### Biaxial strain in the (100) plane and the volume per atom of V2H (C222)

At which biaxial strain in the (100) plane does the volume per atom of V2H (C222) come to 9.472 Å³, within a tolerance of 0.010 Å³? This is established through calculations with r2SCAN using VASP 6.6.1. Results can be obtained at -2.4, -1.6, -0.8 and 0 %, and at no other settings.

The first run, at 0 %, gives 9.717 Å³. The result so far is too high. The relation that stretching a crystal usually gives it more volume determines the side on which the search continues, and the calculation at -1.6 % yields 9.557 Å³. A straight line fitted to the last two values meets the target at approximately -2.45 %. The run at -2.4 %, the setting closest to this estimate, returns 9.475 Å³. This value lies within the tolerance, and the search concludes.

The complete set of runs is given in the table below, in chronological order.

| strain (%) | volume per atom (Å³) |
|---|---|
| 0 | 9.717 |
| -1.6 | 9.557 |
| -2.4 | 9.475 |